The minimum direct gap of crystals that contain nitrogen and the search for a match

The task is to find which of 9 crystals that contain nitrogen has a minimum direct gap of 0.5 eV, give or take 0.1 eV. Each candidate is calculated in turn with LDA, using CP2K. These calculations start from structures that had already been relaxed, using PBE+D3(BJ) rather than the method applied here.

Each candidate comes with a known mean atomic mass, as listed here.

```
candidate         mean atomic mass (u)
B4PN3 (Imm2)                        15
AlB5N6 (R32)                        14
AlB3N4 (Pmm2)                       14
AlB5N6 (Amm2)                       14
Al3InB4N8 (Pmm2)                    22
ZrBrN (R-3m)                        62
AlB7N8 (Cm)                         13
Ga4PN3 (Imm2)                       44
ScBN2 (R3)                          21
```

For crystals that contain nitrogen, earlier results suggest a useful rule: where the mean atomic mass is higher, the minimum direct gap is mostly smaller. This helps decide which candidate to try.

Starting with AlB5N6 (Amm2), we find a minimum direct gap of 3.1 eV. Too high, so we move to a higher mean atomic mass. The choice is Ga4PN3, whose mean atomic mass is 44 u, and its result is 0.2 eV. Too low, so we move to a lower mean atomic mass. The choice is ScBN2, whose mean atomic mass is 21 u, and its result is 0.5 eV. The target of 0.5 eV has now been reached closely enough, and this crystal ends the search after three runs.